Tuning the band gap of GaInS3 (R-3) by strain along [0001] under uniaxial stress

Goal: a band gap of 1.147 eV for GaInS3 (R-3), within 0.008 eV, set by strain along [0001] under uniaxial stress. All runs are r2SCAN+D3(BJ) calculations in the unnamed code. Only the following settings are available for runs: -1.5, -0.75, 0, +0.75 and +1.5 %.

Run 1 is at +0.75 %: 1.067 eV. This is too low, and one run does not show which direction raises it. A second run at +1.5 % gives 1.018 eV. From a straight line through the last two points, the target lies near -0.47 %. At -0.75 %, the nearest setting, the result is 1.144 eV. With this result inside the tolerance, the search ends. It took three runs.

All runs are collected in the following table in the order of execution.

```json
[
  {"strain (%)": 0.75, "band gap (eV)": 1.067},
  {"strain (%)": 1.5, "band gap (eV)": 1.018},
  {"strain (%)": -0.75, "band gap (eV)": 1.144}
]
```